**Biaxial strain in the (10-10) plane and the minimum direct gap of CdSe (wurtzite): locating a target value**

Find the biaxial strain in the (10-10) plane for which the minimum direct gap of CdSe (wurtzite) equals 1.575 eV, within 0.001 eV. The calculations use HSE06 and run in VASP. All structures were first relaxed. This was done with r2SCAN. The allowed settings are -1, 0, +1 and +2 %. We cannot run a calculation at any other setting.

We start at 0 %. The result is 1.573 eV. This is too low. One run does not show which way to go. So a second run is made at -1 %. It gives 1.575 eV. This value is close enough to the target of 1.575 eV. The search stops here.